For NiS (rock salt), the question is what biaxial strain in the (001) plane gives a density of 5.74 g/cm³, within 0.01 g/cm³. Runs at different settings were calculated in VASP 6.6.1 with r2SCAN. It should be kept in mind that runs are possible only at -1, -0.5, 0, +0.5 and +1 %.

The first run, at 0 %, gives 5.79 g/cm³. Because stretching a crystal usually lowers its density, and the value at this point is too high, it makes sense to move to +1 %. This run gave 5.70 g/cm³.

A linear estimate from the last two runs gives about +0.56 %. The next run is therefore made at +0.5 %, the nearest available setting, and gives 5.74 g/cm³. With this value inside the tolerance, the search is finished.